# Which thickness of a film with (11-20) faces gives MgZn3SeS3 (R3m) the desired minimum direct gap

For MgZn3SeS3 (R3m), we search for the thickness of a film with (11-20) faces that gives a minimum direct gap of 3.002 eV within 0.030 eV. The runs use PBE in VASP. Calculations are available only at 3.9, 5.9, 7.9 and 9.9 Å.

The first run, at 7.9 Å, gives 2.463 eV. This is too low. One run does not show which way to go. A second run at 5.9 Å gives 2.559 eV. The value moved the right way but not far enough. Going on to 3.9 Å gives 2.983 eV. The tolerance is met, and the search ends here.